This section determines the biaxial strain in the (0001) plane at which the mean nearest-neighbour distance of InN (wurtzite) equals 2.1416 Å to within 0.0020 Å, using PBEsol calculations in Quantum ESPRESSO 7.5. Within the present scheme, calculations are possible exclusively at -1.2, 0, +1.2 and +2.4 %.

Starting at +2.4 %, the calculation returns 2.1727 Å. The current value is too high. It is known that stretching a crystal usually moves its atoms apart. The search therefore moves to +1.2 %, which yields 2.1653 Å. Since the last step moved towards the target without reaching it, the setting is advanced further, to -1.2 %, where the value is 2.1407 Å. This value meets the target of 2.1416 Å within the tolerance, and no further run is needed.